Among 9 crystals with the spinel structure, one with an effective hole mass of 0.4 mₑ to within 0.1 mₑ is sought. Each candidate in turn is calculated with PBEsol in SIESTA 5.4.2. The band gap of every candidate is known from previous calculations and is collected in the following table.

| candidate | band gap (eV) |
|---|---|
| Ag2WO4 | 1.490 |
| Sc2ZnS4 | 0.398 |
| Ga2CdS4 | 1.503 |
| ZnGa2S4 | 1.311 |
| Lu2ZnS4 | 0.450 |
| ZnAl2S4 | 2.412 |
| Rb2WO4 | 4.464 |
| ZnIn2S4 | 1.418 |
| K2WO4 | 4.864 |

Earlier results for crystals with the spinel structure show that those with a larger band gap mostly have a larger effective hole mass. This relation guides the choice among the candidates.

The calculation for the first candidate, ZnGa2S4, yields 0.7 mₑ. The value exceeds the target, so the search moves to a smaller band gap, taking Lu2ZnS4 (0.450 eV). Its result is 0.4 mₑ. The value matches 0.4 mₑ within the tolerance, so this is the crystal sought.